This section determines the biaxial strain in the (0001) plane required for BN (P6_3/mmc) to reach a volume per atom of 8.78 Å³ within 0.03 Å³. All runs were performed in VASP at the r2SCAN+rVV10 level. Of all conceivable settings, runs are possible only at -3, -2, -1 and 0 %.

The first run, at -3 %, gave 8.24 Å³.

Because stretching a crystal usually gives it more volume, a result that is too low indicates on which side the next setting lies. -1 % was therefore run, giving 8.59 Å³.

A straight line through the last two runs reaches the target at about +0.1 %. The nearest available setting, 0 %, gave 8.76 Å³.

The required value of 8.78 Å³ is reproduced within the tolerance. No further settings were tried.